## Screening crystals of space group C2 for a target effective electron mass

To find a crystal among 9 crystals of space group C2 with an effective electron mass of 0.58 mₑ, within 0.02 mₑ, the candidates were calculated one by one with PBE+D3(BJ), using GPAW. The crystal structures had been relaxed with PBEsol before these calculations were made. The band gap of each candidate was already known from earlier calculations and is listed below.

| candidate | band gap (eV) |
|---|---|
| Al2GaIn2As5 | 0.754 |
| Al2Ag2SeS3 | 1.725 |
| KCuH2O2 | 2.394 |
| AlGa2As2P | 1.347 |
| Al6SbAs2P3 | 0.967 |
| Al3In2As5 | 1.028 |
| ZnHg2Te3 | 0.375 |
| Al2Ga2InSb5 | 0.594 |
| NaLi2AgH8N4 | 2.294 |

Previous results for crystals of space group C2 indicated that the band gap and the effective electron mass mostly rose together, with a larger band gap usually meaning a larger effective electron mass. This informed the selection.

1. Starting with Al3In2As5, the effective electron mass was found to be 0.07 mₑ.
2. This was too low, so a crystal with a larger band gap was tried next: KCuH2O2, with a band gap of 2.394 eV. It gave 0.87 mₑ.
3. A linear estimate from the last two results put the target near a band gap of 1.899 eV. The closest remaining candidate was Al2Ag2SeS3 (1.725 eV), which gave 0.20 mₑ.
4. The last two results, joined by a straight line, pointed to a band gap of about 2.104 eV. The nearest remaining candidate, NaLi2AgH8N4 with 2.294 eV, gave 0.57 mₑ.

This was the crystal that had been sought, and the search ended there.